Band gap of K2Se (antifluorite) as a function of pressure

Search over pressure for K2Se (antifluorite). Goal: band gap = 4.56 eV within 0.03 eV. Runs: mBJ, VASP 6.6.1. Geometry from a prior relaxation with PBEsol. Runs are available only at 0, 1, 2 and 3 GPa.

The first calculation, at 0 GPa, gives 4.47 eV. Result of the first run is below the target. That run already sat at the limit of the range, so the search can only move one way. 1 GPa gives 4.61 eV. Search ends without a match. The target, 4.56 eV, falls between the results for the adjacent settings 0 GPa and 1 GPa, and both miss the tolerance. 1 GPa comes closest with 4.61 eV. A straight line between them crosses the target near 0.6 GPa.